At which pressure does the lattice parameter a of YSc2TiO6 (R32) reach 5.449 Å, within 0.004 Å? This is determined by calculations with SevenNet-l3i5+D3(BJ) in SevenNet 0.13.0. The available settings are limited to 0, 5, 10 and 15 GPa.

A first run at 0 GPa gives 5.528 Å. Because pressure usually shortens the lattice parameters, and the value obtained so far is too high, the search was moved to 10 GPa. This run gave 5.470 Å. The last two runs, joined by a straight line, put the target near 13.6 GPa. At 15 GPa, the nearest available setting, 5.447 Å is obtained. This falls within the tolerance, so no further settings were tried.